I wanted to know at which strain along [1-100] under uniaxial stress the volume per atom of Sr2Y2P2C (P-6m2) would come to 26.42 Å³, within 0.02 Å³. This was worked out with PBEsol calculations in Quantum ESPRESSO 7.5. Runs were possible only at the settings -1.5, 0, +1.5 and +3 %, so the calculations were limited to these values.

The first run, at +1.5 %, gave 26.32 Å³. At this point the value was too low. From physics, stretching a crystal usually gives it more volume. Following this, +3 % was run next and gave 26.43 Å³. The result was within the tolerance, and the search ended here after two runs.